**Target formation energy: a search through crystals of three elements**

Target: a formation energy of -0.400 eV/atom, within 0.100 eV/atom. Candidates: 11 crystals of three elements. Each is calculated in turn with MACE-MPA-0 in MACE. Known values of the mean nearest-neighbour distance from earlier calculations are listed for all candidates.

| candidate | mean nearest-neighbour distance (Å) |
|---|---|
| Ca2SiO4 (I4/mmm) | 1.9572 |
| La3ScN (Pm-3m) | 2.7963 |
| TiVGe (P-62m) | 2.5707 |
| TiOsAs (P31m) | 2.5554 |
| LuPO4 (P6_222) | 1.6628 |
| InNiSn (I4/mmm) | 2.7365 |
| TaNbW (Amm2) | 2.8011 |
| Li4GeO4 (Cmcm) | 1.8764 |
| PdPtAs4 (P-1) | 2.4530 |
| InNiSn2 (P-6m2) | 2.7094 |
| CoRuSn4 (P4/mmm) | 2.6928 |

Earlier results cover crystals of three elements. Within this group, the formation energy is mostly higher when the mean nearest-neighbour distance is larger. This trend guides the next choice. First, TiOsAs is tried. Its formation energy is -0.501 eV/atom. Since the value is too low, TiVGe follows. Its mean nearest-neighbour distance of 2.5707 Å is larger. The calculation gives -0.379 eV/atom. Its value meets the target of -0.400 eV/atom within the tolerance. The search stops with this crystal.